We want to find the biaxial strain in the (0001) plane that brings the volume per atom of PtTe (R-3m) to 23.408 Å³, give or take 0.010 Å³, using rev-vdW-DF2 in VASP. Runs can be done at 0, +0.5, +1 and +1.5 %, but not at any setting in between or beyond.

A first calculation at 0 % yields 23.177 Å³. The current result is too low. Given that stretching a crystal usually gives it more volume, the setting +0.5 % is the sensible next step, and it yields 23.253 Å³. A straight line through the last two runs reaches the target at about +1.52 %. The nearest available setting is +1.5 %, which gives 23.406 Å³. That falls close enough to 23.408 Å³, and the search is done.